Using AM05 in SIESTA, we look for the strain along [110] under uniaxial stress that brings the mean nearest-neighbour distance of Ba2ZrTiO6 (Fm-3m) to 2.166 Å, within 0.001 Å. Keep in mind, though, that runs are possible at -1.5, -1, -0.5 and 0 % and nowhere in between.

First we try -0.5 %. That gives 2.169 Å. What we have so far is too high. Physics helps here: stretching a crystal usually moves its atoms apart. Following that, the next setting is -1 %, and it gives 2.164 Å. Neither neighbouring setting does the job. The result for -1 % and the one for -0.5 % bracket the target of 2.166 Å, but both are outside the tolerance, so the search stops without a match. The nearer one is -1 %, at 2.164 Å, and interpolating linearly between them puts the target at about -0.80 %.